## Screening crystals that contain phosphorus for a crystal with a given minimum optical phonon frequency

Target: a minimum optical phonon frequency of 39 cm⁻¹, with a tolerance of 4 cm⁻¹. Candidates: 11 crystals that contain phosphorus. Each is calculated in turn with PBEsol in GPAW 26.7.0. We start from the bulk modulus of each candidate, known from earlier calculations:

| candidate | structure | bulk modulus (GPa) |
|---|---|---|
| Al4Bi2SbP | Pmm2 | 54.2 |
| TaNbAsP | Imm2 | 196.8 |
| Al4Sb2AsP | P3m1 | 63.7 |
| KSnP | P6_3mc | 31.7 |
| Al3As2P | I-4m2 | 77.0 |
| Al4AsP3 | I-42m | 84.0 |
| GaP | wurtzite | 86.8 |
| Al2PN | P3m1 | 117.1 |
| CsBe4P3 | P4/mmm | 56.3 |
| In2SbP | P-4m2 | 53.8 |
| Al3As2P | P3m1 | 76.8 |

We choose candidates with one rule in mind: in earlier results for crystals that contain phosphorus, those with a higher bulk modulus mostly had a higher minimum optical phonon frequency. First up is Al4AsP3, which gives 119 cm⁻¹. The last value is too high. A lower bulk modulus points to KSnP, at 31.7 GPa, which gives 40 cm⁻¹. The result is close enough to 39 cm⁻¹, so we have found the crystal we were after.